Runs with LDA in CP2K are used to determine the pressure at which Y (hcp) has a lattice parameter c of 5.4814 Å, within 0.0060 Å. Results can only be obtained for 0, 1, 2 and 4 GPa.

At 0 GPa, the first calculation gives 5.5421 Å.

At this stage the result is too high. It is known that pressure usually shortens the lattice parameters, so the search moved to 2 GPa, which gave 5.4778 Å.

That is close enough to the target of 5.4814 Å, and the search stops after two runs.